# Determination of the pressure at which InAgBr2 (R3m) attains a target change in volume per atom

The pressure at which the change in volume per atom of InAgBr2 (R3m) reaches −14.6 %, within 0.9 %, was sought by calculations at the PBEsol level with VASP 6.6.1. For this search, computations are limited to the settings 1, 2, 3 and 4 GPa.

The first run, at 3 GPa, gave −20.8 %. The first value lies below the target. To establish which way to proceed, a second run was carried out at 1 GPa. The result was −6.2 %. A straight line through the last two runs reaches the target at about 2.2 GPa. The nearest available setting, 2 GPa, was used next and gave −14.7 %. The tolerance is met, and the search is concluded with three runs in total.